This entry searches 8 crystals of two elements for one with an effective hole mass of 1.501 mₑ, within 0.030 mₑ. Candidates are calculated one by one with rSCAN in GPAW. The calculations use structures relaxed beforehand with r2SCAN+D3(BJ). Minimum direct gap for each candidate, from earlier calculations:

```
candidate        minimum direct gap (eV)
YCl3 (C2/m)                          5.1
SiS2 (P4_2/nmc)                      2.3
AlCl3 (C2/m)                         5.9
SeI2 (rutile)                        1.1
GaTe (R3m)                           1.1
TeI2 (rutile)                        1.0
SI2 (rutile)                         1.2
MoS2 (R3m)                           1.8
```

The choice follows a trend seen in earlier results for crystals of two elements. There, a larger minimum direct gap mostly means a larger effective hole mass.

First candidate: GaTe, with 0.235 mₑ. This is too low. The next candidate is AlCl3, whose minimum direct gap is larger, at 5.9 eV. It gives 1.514 mₑ. AlCl3 meets the target with 1.514 mₑ. The search took two runs.